Identifying a crystal with a given shear modulus among crystals of space group P2/m

The aim was to find, among 10 crystals of space group P2/m, a crystal whose shear modulus equals 25.5 GPa to within 0.7 GPa. Each candidate was calculated in turn using PBE+D3(BJ) in VASP. Earlier calculations provide the mean nearest-neighbour distance of each candidate. These are collected in the following table.

| candidate | mean nearest-neighbour distance (Å) |
|---|---|
| AgSbBr4 | 2.825 |
| Hf3PtS8 | 2.485 |
| Sb2TeSeS | 2.796 |
| ZnCdCl4 | 2.508 |
| ScAgI4 | 2.900 |
| InAgI4 | 2.943 |
| ZrSnSe2S2 | 2.621 |
| Hf3TiS8 | 2.487 |
| HfPtS4 | 2.441 |
| TiSnTe4 | 2.793 |

Among crystals of space group P2/m, earlier results show that a larger mean nearest-neighbour distance generally goes with a lower shear modulus. This trend guided the choice of candidates.

The first candidate, InAgI4, gave a shear modulus of 8.5 GPa. With the result below the target, the search moved to ZnCdCl4, whose mean nearest-neighbour distance is smaller at 2.508 Å, and obtained 10.9 GPa. Since the value was too low, HfPtS4 was calculated next, its mean nearest-neighbour distance of 2.441 Å being smaller. The result was 25.7 GPa. This crystal thus satisfies the target of 25.5 GPa and concludes the search.